# Pressure as a control on the band gap of C4S3Cl4 (P-1)

The task: find the pressure at which C4S3Cl4 (P-1) has a band gap of 1.67 eV, within 0.01 eV. We calculate with rev-vdW-DF2 in VASP. All structures here are relaxed beforehand with HSE06+D3. The answer has to come from a fixed set of settings, because runs are possible only at 0, 1, 2 and 3 GPa.

A first calculation at 3 GPa gives 1.60 eV. Our first choice is the setting at one end of the range, and the result is too low. Only one side is left to search. We continue with 2 GPa, which gives 1.67 eV. We are now within the tolerance, so no further run is needed. The search takes two runs in total.